Using GPAW 26.7.0 with PBE, I looked for the share of Ge replaced by Zr at which the mean nearest-neighbour distance of Si3Ge3N8 (R-3m) came to 1.85 Å, allowing a deviation of 0.01 Å. The calculations could only be run at 0, 33.3, 66.7 and 100 %.

My first run was at 66.7 %. It gave 1.89 Å.

The value was above the target, but a single run gave no direction, so I tried 33.3 % as well. That gave 1.88 Å.

The last step had gone the right way but not far enough, so the next run was at 0 %, further on. It gave 1.85 Å.

The result was within the tolerance, which ended the search after three runs.